Share of Ti replaced by Sc as a control on the lattice parameter c of Ti (hcp)

Calculations with PBEsol in Quantum ESPRESSO 7.5 serve to locate the share of Ti replaced by Sc at which Ti (hcp) reaches a lattice parameter c of 4.7452 Å, within 0.0200 Å. Only the settings 0, 12.5, 50 and 87.5 % were available for the runs.

A first run is made at 12.5 % and gives 4.6160 Å. Since the value is below the target and a single run gives no direction, a second run follows at 50 %, giving 4.7566 Å. With this value inside the tolerance, the search stops after two runs. Exactly 4.7452 Å would, by interpolation between the runs, correspond to about 47.0 %.